Solution: choosing the biaxial strain in the (001) plane that gives TiTaNbRu3 (Pmm2) its wanted density

For TiTaNbRu3 (Pmm2), find the biaxial strain in the (001) plane at which the density comes to 11.56 g/cm³ within 0.01 g/cm³. Each run is a calculation with PBEsol in the unnamed code. At settings other than -2.25, -1.5, -0.75 and 0 %, no runs are possible.

Starting at 0 %, the result is 11.50 g/cm³. The value so far is too low. Since stretching a crystal usually lowers its density, the next setting is -1.5 %, which gives 11.64 g/cm³. By a linear estimate from the last two runs, the target lies near -0.64 %. The closest setting available, -0.75 %, gives 11.56 g/cm³. The search therefore ends here, after three runs, with a result close enough to 11.56 g/cm³.